We want the biaxial strain in the (001) plane at which Zn3Cd2TeSe4 (Imm2) has a mean nearest-neighbour distance of 2.6374 Å. A deviation of up to 0.0020 Å is acceptable. The calculations use revPBE in SIESTA. The allowed settings are -3, -1.5, 0, +1.5 and +3 %, and no others.

We begin at 0 %. The result is 2.6276 Å. The value so far is too low. We know that stretching a crystal usually moves its atoms apart. This tells us which side to search. The next setting is +3 %, and it gives 2.6493 Å.

A straight line through the last two runs reaches the target at about +1.4 %. The nearest available setting is +1.5 %. It gives 2.6382 Å. The value matches the target within the tolerance. The search is complete after three runs.